**FeNiPt (P3m1): biaxial strain in the (0001) plane required for a given Fermi velocity**

The aim was to find the biaxial strain in the (0001) plane at which the Fermi velocity of FeNiPt (P3m1) reached 3.5 ×10⁵ m/s, within 0.1 ×10⁵ m/s. This was determined by calculations with PW91 in VASP. Only the settings -2, -1, 0, +1 and +2 % were open to calculation.

Starting at 0 %, the calculation returned 3.8 ×10⁵ m/s.

The result exceeded the target, but one run alone did not indicate the direction. A second run at +1 % gave 3.7 ×10⁵ m/s.

From the last two runs, a linear estimate placed the target at roughly +3.0 %. The nearest setting available was +2 %, which gave 3.5 ×10⁵ m/s.

With this value inside the tolerance, the search was complete after three runs.